## Screening elemental crystals for a target Fermi velocity

Which of 13 elemental crystals has a Fermi velocity of 7.42 ×10⁵ m/s, give or take 0.20 ×10⁵ m/s? To answer this, we calculate the Fermi velocity of one candidate after another, using r2SCAN-L in VASP 6.6.1.

The table below lists the mean nearest-neighbour distance of every candidate, taken from earlier calculations.

```
candidate  structure  mean nearest-neighbour distance (Å)
Ru               bcc                                2.644
Ru               hcp                                2.661
Li               hcp                                3.032
Rh               bcc                                2.662
Ag               bcc                                2.852
Ru               fcc                                2.694
Li              R-3m                                2.995
Rh              R-3m                                2.700
Ir               fcc                                2.740
Ir               hcp                                2.737
Ru              Fmm2                                2.605
Li               fcc                                3.004
Mo               bcc                                2.738
```

Since earlier results for elemental crystals show that those with a larger mean nearest-neighbour distance mostly have a higher Fermi velocity, we let the mean nearest-neighbour distance guide our choice.

As a first candidate we take Li (R-3m), which gives 7.84 ×10⁵ m/s.

The result lies above the target. Following the rule of thumb, we pick a crystal whose mean nearest-neighbour distance is smaller, namely Ag (2.852 Å), and obtain 14.03 ×10⁵ m/s.

The result for Ag moved away from the target, against the rule of thumb, so the mean nearest-neighbour distance is not all that counts. We continue the search. Because the value is above the target, we look for a smaller mean nearest-neighbour distance and take Ru (Fmm2) (2.605 Å). Its result is 5.55 ×10⁵ m/s.

A straight line through the last two results puts the target at a mean nearest-neighbour distance of about 2.659 Å. Nearest remaining: Ru (hcp) (2.661 Å), which gives 6.64 ×10⁵ m/s.

A straight line through the last two results puts the target at a mean nearest-neighbour distance of about 2.701 Å. Of the candidates left, Rh (R-3m) is closest, at 2.700 Å. It gives 3.80 ×10⁵ m/s.

Contrary to the rule of thumb, Rh (R-3m) takes us further from the target. Clearly the mean nearest-neighbour distance does not decide everything, and the search goes on. Because the value is below the target, we look for a larger mean nearest-neighbour distance and take Ir (fcc) (2.740 Å). Its result is 7.54 ×10⁵ m/s.

This matches the target of 7.42 ×10⁵ m/s, so the search stops after six runs.